At which pressure does the lattice parameter a of GeSnO2 (Cmc2_1) come to 4.575 Å, within 0.006 Å? Calculations with rev-vdW-DF2, carried out in VASP, are used to answer this. Only the settings 0, 1.5, 3 and 4.5 GPa are available for the runs.

At 0 GPa, the first calculation yields 4.700 Å. It is known that pressure usually shortens the lattice parameters. As the value so far is too high, the next setting lies on the side this indicates, and the run at 3 GPa gives 4.605 Å. A straight line through the last two runs reaches the target at about 3.9 GPa. The nearest available setting is 4.5 GPa, which gives 4.571 Å. The result agrees with the target of 4.575 Å within the tolerance, so the search is complete after three runs.